Here is the question. At which pressure does the density of BaAl2SnO6 (R32) reach 6.03 g/cm³, within 0.01 g/cm³? We answer it with MACE-MPA-0 calculations in MACE. There are runs at 0, 1.5, 3, 4.5 and 6 GPa. Those are the only settings we can use.

At 0 GPa, the first run gives 5.80 g/cm³. The value came out too low. What we know is that pressure raises the density. So 3 GPa is the sensible next step. It gives 5.92 g/cm³. A linear estimate from the last two points puts the target near 5.8 GPa. We run at 6 GPa, the closest available setting. That gives 6.04 g/cm³. That result falls inside the tolerance. The search ends here, with three runs in total.

The table below lists every run described so far. They appear in the order in which they were done.

```
pressure (GPa)  density (g/cm³)
0                          5.80
3                          5.92
6                          6.04
```